We want to find the pressure at which LiGa2Ir (Heusler) has a volume per atom of 13.586 Å³, give or take 0.050 Å³. To get there we run PET-OMAD-S calculations in UPET. Keep in mind that runs are possible only at 0, 3, 6, 9 and 12 GPa, and at no other setting.

At 3 GPa, our first calculation comes out at 13.284 Å³.

The value so far is too low. We know that pressure lowers the volume per atom, so the next setting should be on the side this points to. That is 0 GPa, and it gives 13.584 Å³.

Close enough, so no further runs are needed.